The transverse speed of sound is to be 4.7 km/s, within 0.1 km/s, for one of 17 crystals of space group P3m1. Candidates are calculated singly with PET-OMAD-S, using UPET.

For reference, earlier calculations provide the volume per atom of every candidate:

| candidate | volume per atom (Å³) |
|---|---|
| Ga3BiSbP | 26.47 |
| GaIn2Sb3 | 32.56 |
| InCuAu2Bi | 20.43 |
| ScAlN2 | 12.26 |
| TaMoN | 12.55 |
| HfTaWN3 | 10.55 |
| V3Al2WC2 | 12.07 |
| TaNb5CN5 | 10.64 |
| HfWCN | 11.05 |
| ZrTiNbN3 | 10.52 |
| InBSb2 | 25.04 |
| GaInP2 | 22.75 |
| Ti2MoCN2 | 9.64 |
| SiGe11 | 22.49 |
| HfTi2Mo3N6 | 9.98 |
| Mg2TeS | 27.49 |
| Zr2HfCN2 | 11.96 |

In earlier results for crystals of space group P3m1, the volume per atom and transverse speed of sound mostly move in opposite directions, a larger volume per atom going with a lower transverse speed of sound. This shapes the choice.

The calculation for InBSb2, taken first, gives 1.9 km/s. Too low. We therefore take Ti2MoCN2, whose volume per atom is smaller (9.64 Å³), and obtain 4.6 km/s. This crystal therefore meets the requirement, which ends the search.